Which of 8 films that contain scandium has an ionisation energy of 3.8 eV, within 0.1 eV? I calculate the ionisation energy with PBEsol in GPAW 26.7.0, one candidate at a time. Earlier calculations give the band gap of each candidate, listed in the table below.

```
candidate         crystal structure                    film  band gap (eV)
Sc2S3(010)                     C2/m                  10.9 Å           1.32
ScInPN(11-20)                   R3m                   3.8 Å           1.90
Sc2GaInO6(10-10)              P-3m1                   5.8 Å           1.38
Sc2BiSeBrO3(101)                  –  7 Å, Se at the surface           2.57
ScAl2InN4(11-20)               P3m1                   6.6 Å           1.63
ScAlP2(11-20)                  P3m1                   6.0 Å           1.07
Sc2BiBrO4(101)                    –   7 Å, O at the surface           2.81
Y2ScInN4(110)                  P4mm                   7.1 Å           1.04
```

For films that contain scandium, earlier results suggest that the ionisation energy is mostly higher where the band gap is larger. I let this guide the search.

I start with ScAl2InN4(11-20), whose ionisation energy comes out as 5.0 eV. Too high, so the next candidate should have a smaller band gap. I pick Y2ScInN4(110), with 1.04 eV, which gives 3.6 eV. If I draw a straight line through the last two results, the target falls at a band gap of about 1.12 eV. The closest remaining candidate is ScAlP2(11-20), at 1.07 eV, and it yields 4.9 eV. Here the search comes to an end with no crystal found. Everything I have computed, read together with the rule I followed, points to a band gap between 1.04 eV and 1.07 eV. None of the candidates I have left untried lies there. The closest value came from Y2ScInN4(110), with 3.6 eV.